The study seeks the strain along [100] under uniaxial stress at which SiSn3O8 (P2) has a minimum direct gap of 1.547 eV, within 0.007 eV. We run PBEsol in GPAW to find it. Runs are available at 0, +1, +2 and +3 % and at no other setting.

The first run, at 0 %, gives 1.681 eV. The opening run at the edge of the range returns a value above the target. That leaves settings on one side only, and +1 % comes next, with a result of 1.644 eV. The last two runs define a straight line that hits the target at about +3.6 %. We calculate at the nearest available setting, +3 %, which gives 1.547 eV. That meets the target of 1.547 eV within the tolerance, and the search stops after three runs.